This search covers 13 crystals of two elements. We seek a band gap of 0.94 eV within 0.20 eV. Each candidate is calculated in turn with PBEsol+D3(BJ) in SIESTA. The structures come from an earlier relaxation with r2SCAN. The table lists the mean atomic mass of each candidate, which is already known.

```
candidate,mean atomic mass (u)
BaBr2 (Pnma),99.0
AlN (zinc blende),20.5
InAs (wurtzite),94.9
GaN (zinc blende),41.9
Na3Bi (Fm-3m),69.5
LaAs (rock salt),106.9
Ga2O3 (C2/m),37.5
As3N5 (Imm2),36.9
CaF2 (Pnma),26.0
InN (wurtzite),64.4
LaN (rock salt),76.5
Ga4C3 (R-3m),45.0
Al4C3 (R-3m),20.6
```

The choice follows a trend from earlier results for crystals of two elements: where the mean atomic mass is higher, the band gap is mostly smaller. The search begins with LaAs, which gives 0.00 eV. Below the target, the search moves to a lower mean atomic mass and takes InAs (94.9 u). This gives 0.00 eV. Since the value is too low, we try LaN. Its mean atomic mass of 76.5 u is lower. The result is 0.00 eV. Since this is too low, a crystal with a lower mean atomic mass is taken next: InN, with a mean atomic mass of 64.4 u, which gives 0.00 eV. Below the target, the search moves to a lower mean atomic mass and takes Ga4C3 (45.0 u). This gives 0.15 eV. Since the value is too low, we try As3N5. Its mean atomic mass of 36.9 u is lower. The result is 1.01 eV. This is the crystal sought. In total, six runs were made.